Which of these 11 arsenic-doped crystals that contain silicon has a substitution energy of 0.642 eV, within 0.070 eV? We find out by running PBEsol in the unnamed code on one candidate at a time.

From earlier calculations we already have the distance to the site's neighbours of each candidate, and we put them in a table.

| candidate | crystal structure | defect | mean distance to neighbours (Å) |
|---|---|---|---|
| SiO2 | P4_2/mnm | As-doped, cell of 24 atoms | 1.9285 |
| Ti8Si7Ge | C2/m | As-doped, cell of 32 atoms | 2.8008 |
| HfNi2Si2 | I4/mmm | As-doped, cell of 45 atoms | 2.3049 |
| Si9Ge5 | R3m | As-doped, cell of 42 atoms | 2.4473 |
| LaSi | Pnma | As-doped, cell of 32 atoms | 2.6935 |
| NiPdSi | Amm2 | As-doped, cell of 27 atoms | 2.4462 |
| Pt2Si3 | P6_3/mmc | As-doped, cell of 40 atoms | 2.6847 |
| Si5Sn3 | P1 | As-doped, cell of 32 atoms | 2.6198 |
| Zr5Si3 | P6_3/mcm | As-doped, cell of 32 atoms | 2.9215 |
| SmMn2Si2 | I4/mmm | As-doped, cell of 25 atoms | 2.4340 |
| Ta2Si | I4/mcm | As-doped, cell of 24 atoms | 2.6322 |

Among arsenic-doped crystals that contain silicon, a larger distance to the site's neighbours mostly goes with a lower substitution energy, judging by earlier results. That guides our choice here.

We start with As-doped Zr5Si3, and its substitution energy comes out at −0.598 eV. Too low. We move to a smaller distance to the site's neighbours and take As-doped Ti8Si7Ge, whose distance to the site's neighbours is 2.8008 Å. It gives 0.004 eV. If we draw a straight line through the last two points, the target sits near a distance to the site's neighbours of 2.6729 Å. The closest remaining candidate is As-doped Pt2Si3, at 2.6847 Å, and it gives 0.606 eV. That is the one we want, so we stop the search after three runs.